Tuning the volume per atom of TaCoW2 (F-43m) by biaxial strain in the (001) plane

At which biaxial strain in the (001) plane does the volume per atom of TaCoW2 (F-43m) come to 15.90 Å³, to within 0.02 Å³? Calculations with EAM in LAMMPS 22 Jul 2025 are used to find out. Settings other than 0, +1, +2 and +3 % cannot be run.

At 0 %, the calculated value is 15.53 Å³. Stretching a crystal usually gives it more volume, and the value so far is too low. The next run accordingly uses +1 % and yields 15.66 Å³.

A linear estimate from the last two points puts the target near +2.8 %. The run at +3 %, the closest available setting, gives 15.91 Å³. This is within the tolerance, and the search ends.